To find a crystal among 15 crystals that contain carbon whose mean nearest-neighbour distance equals 2.5088 Å within 0.0200 Å, we calculated the mean nearest-neighbour distance candidate by candidate using PBE in GPAW 26.7.0. Each candidate's mean atomic mass was known beforehand and is given in the table below.

```
candidate    structure  mean atomic mass (u)
Si6Ge3Sn2C5       Imm2                    43
SiC              P-6m2                    20
Ti8C5             R-3m                    34
HfTaC2           P-6m2                    96
Si7C             P-43m                    26
Ti3Ge2SnC2        P3m1                    54
Si5Sn2C             Pm                    49
Si4GeSn2C5        P3m1                    40
Na2CO3        P6_3/mmc                    18
ZrHfC              R3m                    94
TiMoC              R3m                    52
NbGeSnC           Pmm2                    74
TaCrC2           P-6m2                    64
Hf2PbC        P6_3/mmc                   144
Cr2CN            P-6m2                    33
```

For crystals that contain carbon, a higher mean atomic mass has mostly been found alongside a larger mean nearest-neighbour distance in earlier results, which informed the order in which candidates were examined.

For the first candidate, Ti3Ge2SnC2, we obtain a mean nearest-neighbour distance of 2.2307 Å. This is below the target, so we turned to a crystal with a higher mean atomic mass, namely ZrHfC (94 u), which gives 2.2816 Å. As the value lies below the target, the search continued with Hf2PbC, which has a higher mean atomic mass of 144 u and gives 2.5082 Å. With agreement within the tolerance, this crystal is the one sought, found after three runs.